# Selecting crystals of four elements by their formation energy: a worked example

Which of 13 crystals of four elements has a formation energy of -0.4744 eV/atom, within 0.0900 eV/atom? The formation energy is calculated for one candidate at a time with PBEsol in GPAW 26.7.0. From earlier calculations, the mean nearest-neighbour distance of every candidate is already known:

```
candidate    structure  mean nearest-neighbour distance (Å)
ZrZnCu2Se4       I-42m                                 2.42
Ba3MgSn4O12       Pmm2                                 2.14
BaYSiH           P-6m2                                 2.58
AuGe2SbTe5        P3m1                                 2.90
NbWSi2Ge2         Cmmm                                 2.67
Al2In2Se3S3         C2                                 2.47
ZnCu2GeS4        I-42m                                 2.27
SrTi2PbO6        I-42m                                 2.10
Al2In4SbAs5         Cm                                 2.53
Cs2CdHgCl6       Fm-3m                                 2.82
AlGa4In3As8        R3m                                 2.49
Sr2InPO6         Fm-3m                                 1.97
ZrHfSn2O6       P4/mmm                                 2.23
```

For crystals of four elements, earlier results give a useful rule: when the mean nearest-neighbour distance is larger, the formation energy is mostly higher too. The choice below follows this rule. Starting with NbWSi2Ge2, we obtain -0.3515 eV/atom. The value exceeds the target, so a crystal with a smaller mean nearest-neighbour distance comes next. For BaYSiH, with 2.58 Å, the result is -0.4923 eV/atom. The result lies within the tolerance around the target, which makes this crystal the answer to the search.